### Screening of films that contain nitrogen for a target work function

Among 12 films that contain nitrogen, a crystal with a work function of 5.50 eV within 0.07 eV is sought. The work function is calculated for one candidate at a time, with PBEsol in VASP 6.6.1.

Earlier calculations give the mean nearest-neighbour distance of every candidate, as listed in the following table.

\begin{tabular}{lrrr}
\hline
candidate & crystal structure & film & mean nearest-neighbour distance (Å) \\
\hline
TiN(110) & rock salt & 4.5 Å & 2.043 \\
TaVN2(100) & Imm2 & 4.3 Å & 2.013 \\
AlBPN(010) & Cm & 4.6 Å & 1.694 \\
HfNb2CN2(001) & Immm & 18.8 Å & 2.166 \\
Ti8CN3(100) & Cmmm & 10.4 Å & 2.039 \\
HfTiN2(11-20) & P-6m2 & 9.1 Å & 2.079 \\
GdN(110) & rock salt & 8.7 Å & 2.332 \\
Zr2HfCN2(010) & Imm2 & 9.1 Å & 2.194 \\
ZrMoN2(11-20) & P-6m2 & 4.4 Å & 2.084 \\
HfTiN(110) & Pmn2\_1 & 8.0 Å & 2.072 \\
TiAlN2(11-20) & P3m1 & 4.7 Å & 1.858 \\
B2PN(11-20) & R3m & 4.4 Å & 1.610 \\
\hline
\end{tabular}

The choice is guided by earlier results for films that contain nitrogen, in which a larger mean nearest-neighbour distance mostly came with a smaller work function.

1. For HfNb2CN2(001), the first candidate, a work function of 3.32 eV is obtained.
2. A smaller mean nearest-neighbour distance is sought because the last value is too low. The candidate B2PN(11-20) (1.610 Å) is taken and gives 5.50 eV.

This crystal is therefore the one sought, and the search ends after two runs.